### Finding a crystal with a chosen formation energy among crystals that contain sodium

Which of 16 crystals that contain sodium had a formation energy of -1.92 eV/atom, within 0.10 eV/atom? To find out, we calculated the formation energy of one candidate at a time, using PBEsol in VASP.

Before starting, we collected the mean nearest-neighbour distance of every candidate from earlier calculations, as shown in the following table.

```
candidate     structure  mean nearest-neighbour distance (Å)
KNa5P2            P-6m2                                2.880
NaScZn4N4          P2/m                                2.066
CsNa2P          Heusler                                3.255
Na2CdSnSe3S          Cm                                2.556
NaScZr2O6          Pmm2                                2.065
Na6SeC            P-6m2                                2.661
Na2Ga2Te3Se        Fmm2                                2.742
NaLiAl2O4          C2/m                                1.988
Na3LiVInO6           P1                                1.919
NaBiO2             P4mm                                2.237
Na6ZnTl2           C2/m                                3.005
Na2SnO2      P2_12_12_1                                2.155
Na2MgPb        P6_3/mmc                                3.132
NaLaS2         I4_1/amd                                2.854
NaCuTe           P4/nmm                                2.827
NaZnAs           P4/nmm                                2.727
```

Among crystals that contain sodium, a larger mean nearest-neighbour distance had mostly gone together with a higher formation energy in earlier results. This pattern helped us decide which candidate to try.

We began with Na6SeC and obtained a formation energy of 0.15 eV/atom.

The last value was too high, so we looked for a smaller mean nearest-neighbour distance. With 1.919 Å, Na3LiVInO6 fit, and it gave -1.94 eV/atom.

That was close enough: Na3LiVInO6 gave -1.94 eV/atom. We needed two runs to find it.